## On the biaxial strain in the (0001) plane required for a given density of Ga2TeSe (P6_3mc)

Calculations with r2SCAN+D3(BJ), performed in GPAW, are used to determine the biaxial strain in the (0001) plane at which Ga2TeSe (P6_3mc) attains a density of 5.311 g/cm³, to within 0.010 g/cm³. The set of settings at which calculations were possible is limited to -1.6, -0.8, 0, +0.8 and +1.6 %.

The search begins at 0 %, where the value obtained is 5.247 g/cm³. Given that the present result is too low, and given that stretching a crystal usually lowers its density, the appropriate next setting is −0.8 %. It gives 5.309 g/cm³. Since this agrees with the target of 5.311 g/cm³ to within the tolerance, the search concludes after two runs.